Electronic permittivity of Mg2ZnO3 (P-3m1) versus biaxial strain in the (0001) plane: search for a target value

The aim is to find the biaxial strain in the (0001) plane at which the electronic permittivity of Mg2ZnO3 (P-3m1) reaches 3.66, within 0.01. Calculations with LDA in VASP are used. Calculations are available only at -1.2, 0, +1.2 and +2.4 %.

We start at 0 % and obtain 3.62.
The result falls short of the target, but one run cannot show the direction. A second run, at +2.4 %, yields 3.70.
The last two runs, joined by a straight line, point to about +1.2 %. The nearest setting, +1.2 %, gives 3.66.
This satisfies the target within tolerance, and the search ends.